Which of 11 crystals with the fluorite structure has a Young's modulus of 22 GPa, to within 4 GPa? To answer this, the Young's modulus is calculated candidate by candidate with PBEsol, using GPAW 26.7.0.

Values of the mean nearest-neighbour distance from earlier calculations are available for all candidates and are listed below.

| candidate | mean nearest-neighbour distance (Å) |
|---|---|
| SbO2 | 2.27 |
| CaF2 | 2.35 |
| LaH2 | 2.42 |
| TiO2 | 2.07 |
| BaF2 | 2.67 |
| MnAl2 | 2.53 |
| SrF2 | 2.50 |
| SrH2 | 2.51 |
| TiBr2 | 2.82 |
| SrI2 | 3.43 |
| HgF2 | 2.40 |

Since earlier results for crystals with the fluorite structure show a lower Young's modulus mostly accompanying a larger mean nearest-neighbour distance, this relation serves as a guide in the search. As the first candidate we take SbO2. Its Young's modulus comes out at 160 GPa. The result is above the target, so we continue with TiBr2, a candidate with a larger mean nearest-neighbour distance (2.82 Å), and obtain 67 GPa. This is too high, so the next candidate should have a larger mean nearest-neighbour distance. We choose SrI2, whose mean nearest-neighbour distance is 3.43 Å, and obtain 22 GPa. This lies within the tolerance around the target of 22 GPa, so this crystal is the one sought, found after three runs.